Finding the pressure that gives Zr2TiO6 (P-3m1) a wanted density

Question: at what pressure is the density of Zr2TiO6 (P-3m1) equal to 5.64 g/cm³, within 0.01 g/cm³? Method: rigid-ion Morse calculations with LAMMPS. Keep in mind that runs can be done at 0, 3, 6 and 12 GPa and nowhere in between.

Start with 6 GPa: the result is 5.75 g/cm³.
The value is too high. Since pressure raises the density, the next setting to try is 0 GPa, which gives 5.63 g/cm³.
This meets the target within the tolerance, and the search ends.